# Looking for the right Debye temperature among crystals of space group P4/mmm that contain indium

Here the goal is a Debye temperature of 258.2 K, to within 20.0 K, and the candidates are 16 crystals of space group P4/mmm that contain indium. Using PET-MAD-S 1.6 in UPET, we calculate them one at a time.

Here is the known mean atomic mass for each candidate:

| candidate | mean atomic mass (u) |
|---|---|
| InPt6Bi | 186.78 |
| La2MgInAg4 | 106.05 |
| NaInICl | 75.04 |
| Ba2TaInO6 | 66.64 |
| LuAlIn2 | 107.90 |
| InPt6Sb | 175.88 |
| InAuSn2 | 137.30 |
| In2TeSe | 109.05 |
| In2Ru | 110.24 |
| InPt6As | 170.03 |
| Y2Sc5InN8 | 39.34 |
| TiInN2 | 47.68 |
| ScInN2 | 46.95 |
| InH2F | 33.96 |
| InAu2Pd | 153.79 |
| InAlN2 | 42.45 |

The choice is guided by a pattern seen earlier in crystals of space group P4/mmm that contain indium. Those whose mean atomic mass is higher mostly have a lower Debye temperature.

First up is In2TeSe, and its Debye temperature is 190.2 K. Since the value falls short, we look for a lower mean atomic mass and choose LuAlIn2, with 107.90 u. Its result is 245.7 K. With this result, the search is over: this is the crystal we wanted, found after two runs.